This entry records a search among 10 crystals of three elements for one with a band gap of 3.273 eV, within 0.100 eV. Candidates are calculated one after another with revPBE, using FLEUR. The geometries come from an earlier relaxation with PBE.

Known values of mean atomic mass for the candidates are as follows.

```
candidate	structure	mean atomic mass (u)
Cd2HgTe3	Imm2	135
GaIn2P3	P3m1	65
TiTaSi2	Cmmm	71
AlBiO3	R3c	57
LaPtBi	half-Heusler	181
Pb2TeS	R-3m	144
Zn4S3O	P-43m	47
VCo2Si6	P-3m1	37
AlGaO3	C2/m	29
GaAlP2	Pmn2_1	40
```

Among crystals of three elements, a higher mean atomic mass has mostly gone with a smaller band gap in earlier results. The search uses this to pick the next candidate.

First, Cd2HgTe3 is calculated: 0.165 eV. Too low, so AlGaO3 is chosen next for its lower mean atomic mass of 29 u. Its result is 3.237 eV. With this result the crystal sought has been found, and the search ends.